The mean nearest-neighbour distance of LaGa2 (P6/mmm) was calculated with CP2K at the PBEsol level for several values of the biaxial strain in the (11-20) plane, until a value of 2.69 Å was reached within 0.01 Å. The search is limited to the values -3.6, -2.4, -1.2 and 0 %, at which calculations can be performed.

At 0 %, a value of 2.75 Å was obtained. The value obtained so far was too high. Since stretching a crystal usually moves its atoms apart, the search moved to -2.4 %, which gave 2.69 Å. This is within the tolerance, and the search was therefore ended.